Using LDA in CP2K, runs at several settings of the strain along [100] under uniaxial stress are made until the density of Si5Sn3 (Cmm2) lies within 0.005 g/cm³ of 4.313 g/cm³. The available settings are limited to -2, -1, 0, +1 and +2 %.

The first run, at 0 %, gives 4.291 g/cm³. It is known that stretching a crystal usually lowers its density. With the value so far too low, the search moves to −1 %, which yields 4.316 g/cm³. The target value 4.313 g/cm³ is reached within the tolerance, which ends the search. By interpolation, the setting for exactly 4.313 g/cm³ is about −0.88 %.